For GaMo3 (Pm-3n), the biaxial strain in the (001) plane is sought at which a density of 9.955 g/cm³ is obtained, with a tolerance of 0.030 g/cm³. All runs were carried out with PET-MAD-S 1.6 in UPET 0.3.1. The set of settings for which runs are possible is limited to -2, -1, 0, +1 and +2 %.

A first run at 0 % gives 9.817 g/cm³.

The last value was found to be too low. This points to the side of -1 %, because stretching a crystal usually lowers its density, and a value of 9.973 g/cm³ was obtained with that setting.

This is within the tolerance of the target, 9.955 g/cm³, and the search was ended after two runs.